We want to know at which biaxial strain in the (110) plane the lattice thermal conductivity at 300 K of Al2BAs3 (I-4m2) comes to 60.12 W/(m K), give or take 0.06 W/(m K). The calculations were done with PET-MAD-S 1.6 in UPET. I should say that runs are possible at -1.5, -1, -0.5 and 0 % and at nothing in between.

The first setting tried was −1 %, and it gave 61.11 W/(m K). That is too high, and from one run alone it isn't clear which way to go, so the second run was at −1.5 %. It gave 61.85 W/(m K). A linear estimate from the last two runs gives about −0.33 %. The next run was therefore at −0.5 %, the nearest available setting, with a result of 60.14 W/(m K). This result is close enough to 60.12 W/(m K), so no further runs are needed. The search took three runs in total.